Our question: at what number of layers does the work function of TiS2 (CdI2 type) reach 5.714 eV, within 0.006 eV? We answer it with PBE+D3(BJ) calculations in VASP 6.6.1. Our choice is limited to 1, 2, 3 and 4 layers. Any other setting is outside what we can compute.

We start at 4 layers. The result is 5.827 eV. We started at the extreme setting. The value was too high. So we can only move in one direction, and 3 layers comes next. It gives 5.824 eV. That step helped, but not enough. We take the next one in the same direction, to 1 layer. It returns 5.713 eV. That is within the tolerance, so the search ends.

Here is the full list of runs. The order is the order of calculation.

<table>
<tr><th>layers</th><th>work function (eV)</th></tr>
<tr><td>4</td><td>5.827</td></tr>
<tr><td>3</td><td>5.824</td></tr>
<tr><td>1</td><td>5.713</td></tr>
</table>